Using Quantum ESPRESSO with PBEsol, we search for the strain along [111] under uniaxial stress giving InAs (zinc blende) a mean nearest-neighbour distance of 2.6412 Å, within 0.0007 Å. The available settings are -1, 0, +1 and +2 %, and runs are limited to these.

We start at -1 % and obtain 2.6262 Å.

The value so far is too low. Since stretching a crystal usually moves its atoms apart, the next run uses 0 %, which gives 2.6362 Å.

The step went the right way but not far enough, so we go on to +2 %. It gives 2.6410 Å.

Since this falls within the tolerance, no further run is needed.

Each of the runs just described is listed below, in the order in which it was made.

```json
[
  {"strain (%)": -1, "mean nearest-neighbour distance (Å)": 2.6262},
  {"strain (%)": 0, "mean nearest-neighbour distance (Å)": 2.6362},
  {"strain (%)": 2, "mean nearest-neighbour distance (Å)": 2.6410}
]
```